Finding the strain along [0001] under uniaxial stress at which WS2 (R3m) attains a chosen minimum direct gap

Using GFN1-xTB in tblite, I searched for the strain along [0001] under uniaxial stress at which the calculated minimum direct gap of WS2 (R3m) equals 2.10 eV to within 0.01 eV. Calculations can be carried out only at the following settings: -1.5, -1, -0.5 and 0 %.

The initial calculation at 0 % resulted in 2.16 eV.

Starting from an extreme setting gave a value that was too high. With every remaining setting on one side, -1 % was tried next, and the result was 2.10 eV. The result agrees with the target within the tolerance, and the search was complete after two runs.